The goal is a surface energy of 2.31 J/m², with a tolerance of 0.05 J/m². We go through 11 films with (001) faces that contain gold one at a time and calculate the surface energy with PET-OMat-S in UPET 0.3.1.

For each candidate, earlier calculations supply the mean nearest-neighbour distance, shown in the table that follows.

```
candidate     crystal structure    film  mean nearest-neighbour distance (Å)
AuSn4(001)                 Ccce   9.8 Å                               2.8131
AuSnSb(001)               P2_13  13.3 Å                               2.7353
TiAu2(001)               I4/mmm   8.5 Å                               2.8288
AuTeI(001)               P2_1/c  14.3 Å                               2.6692
TiAu4(001)                 I4/m   5.9 Å                               2.8211
MnAu2(001)               I4/mmm  13.0 Å                               2.7895
Au2Pd(001)                 Cmcm  10.3 Å                               2.8453
Ni2AuSn(001)               Cmcm   6.5 Å                               2.6230
Hf2Au(001)               I4/mmm  17.3 Å                               2.9441
Cu3Au2(001)                C2/m  11.1 Å                               2.5782
CuAuSn(001)              I4/mmm  12.8 Å                               2.7509
```

The choice follows a trend in earlier results for films with (001) faces that contain gold: where the mean nearest-neighbour distance is larger, the surface energy is mostly higher as well.

The first candidate is TiAu4(001), with a surface energy of 1.36 J/m².

Since the value is too low, the next choice is Hf2Au(001), with a larger mean nearest-neighbour distance of 2.9441 Å. The calculation returns 2.34 J/m².

With this result, the crystal matches the target, and the search finishes.